Ge (diamond): the strain along [110] under uniaxial stress required for a specified density

To locate the strain along [110] under uniaxial stress giving a density of 4.97 g/cm³ (within 0.01 g/cm³) for Ge (diamond), a series of PBE calculations was run in GPAW. The grid of settings comprised -1, 0, +1 and +2 % only.

The search began at 0 %, where the value was 5.03 g/cm³.
Because stretching a crystal usually lowers its density, and the result up to that point was too high, +1 % was chosen next. It gave 5.00 g/cm³.
The straight line through the previous two runs crossed the target at about +2.0 %. At +2 %, the setting nearest to this, the value was 4.97 g/cm³.
This agreed with the target of 4.97 g/cm³ within the tolerance, and no more runs were needed after three runs.